Finding a wanted Fermi velocity among crystals of space group I-4m2

This section searches 10 crystals of space group I-4m2 for a crystal with a Fermi velocity of 11.9 ×10⁵ m/s, allowing a deviation of 0.3 ×10⁵ m/s. Calculations with PBEsol in CP2K are carried out for one candidate after another.

For each candidate, the volume per atom has already been calculated. These values are given in the table that follows.

| candidate | volume per atom (Å³) |
|---|---|
| GaSi | 16.7 |
| NbAl2Pt | 15.6 |
| SiPb | 24.3 |
| NbAl2Co | 14.3 |
| InSi | 20.9 |
| TlAuSe2 | 24.8 |
| TiGe | 17.0 |
| TiSi | 15.6 |
| TlAgS2 | 21.6 |
| TaGe | 17.8 |

Among crystals of space group I-4m2, a larger volume per atom has mostly gone with a higher Fermi velocity in earlier results, and the search makes use of this.

The first calculation is made for TaGe and yields 5.8 ×10⁵ m/s.

Since the result is below the target, a crystal with a larger volume per atom is chosen next. This is SiPb, whose volume per atom is 24.3 Å³, and its result is 12.1 ×10⁵ m/s.

Since this result is within the tolerance of the target value, the search among the candidates is complete.